### Screening films that contain tin for a target ionisation energy

We seek a crystal with an ionisation energy of 7.510 eV, within 0.100 eV, among 11 films that contain tin. Each candidate is calculated in turn with LAK, using VASP. The atomic positions and cell shapes had been optimised with r2SCAN in advance.

The table below lists the band gap for each candidate. These values come from earlier calculations.

| candidate | crystal structure | film | band gap (eV) |
|---|---|---|---|
| Si3Sn(100) | C2/m | 9.9 Å, H-capped | 1.5 |
| HfSnO4(100) | Cmmm | 10.2 Å | 1.7 |
| SnO2(001) | Fd-3m | 11.2 Å | 1.7 |
| SnSiO4(010) | Cmmm | 12.9 Å | 2.4 |
| SnPbTe2(110) | P4/mmm | 12.7 Å | 0.7 |
| SrSnTe2(001) | – | 13 Å, Sn at the surface | 0.9 |
| PtSnSe(001) | P2_13 | 9.5 Å | 0.7 |
| Ge2SnO6(001) | C2/c | 5.3 Å | 1.8 |
| SnSeS(110) | Imma | 8.0 Å | 1.2 |
| SnPbTeSe(100) | P4/nmm | 4.4 Å | 1.2 |
| GeSnTeSe(11-20) | R3m | 6.3 Å | 0.8 |

For films that contain tin, those with a larger band gap have mostly shown a higher ionisation energy in earlier results. The choice of the next candidate follows this pattern.

1. The search starts with SnSeS(110), which gives 6.087 eV.
2. This result is too low. A crystal with a larger band gap is taken next. This is Ge2SnO6(001), with a band gap of 1.8 eV, and it gives 7.270 eV.
3. Too low a value calls for a larger band gap. The candidate SnSiO4(010), with 2.4 eV, is calculated next and gives 7.575 eV.

This crystal meets the target of 7.510 eV within the tolerance. Three runs were needed in total.